The question addressed here is which pressure brings the lattice parameter a of ZrIn2S2N2 (P-6m2) to 3.5968 Å, to within 0.0040 Å, and it is answered by a series of BLYP calculations with VASP. Within the present set of calculations, the setting can take only the values 0, 2, 4 and 8 GPa, and values in between are not accessible.

At 8 GPa, the starting point of the search, the result is 3.5578 Å. As the current result is too low and pressure usually shortens the lattice parameters, the search continues on the side this indicates, with 2 GPa. That run gives 3.6201 Å.

From a straight line through the last two points, the target should lie at about 4.2 GPa. The closest setting that can be used is 4 GPa, which yields 3.5977 Å. That is close enough to the target, so the search stops at this point, having taken three runs.